## Adjusting the strain along [11-20] under uniaxial stress to set the uniaxial stress of La2O3 (P-3m1)

We seek the strain along [11-20] under uniaxial stress at which La2O3 (P-3m1) has a uniaxial stress of -2.06 GPa, to within 0.20 GPa, and determine it with PBEsol calculations in VASP 6.6.1. For this question the available settings are -2, -1, +1 and +2 %, and the answer must be drawn from among them.

Starting at +1 %, we find 0.93 GPa. The value so far is too high. Since more stretching needs more tensile stress, the next setting lies on the side that corrects this, and it is -1 %. It gives -0.96 GPa. The last two runs, joined by a straight line, point to roughly -2.2 %. At -2 %, the nearest available setting, the result is -1.93 GPa. The target of -2.06 GPa is thus met within the tolerance, and the search ends.